This search concerns MnNi (CsCl type). We want the pressure at which its change in volume per atom is −2.7 %, within 0.3 %. All runs use PBEsol in VASP. Only the settings 5, 10, 15 and 20 GPa can be used for the runs.

Run 1 is at 10 GPa. We get −5.0 %.

The value is too low. We do not yet know the direction. A second run at 5 GPa gives −2.7 %. The result is within the tolerance. The search is done.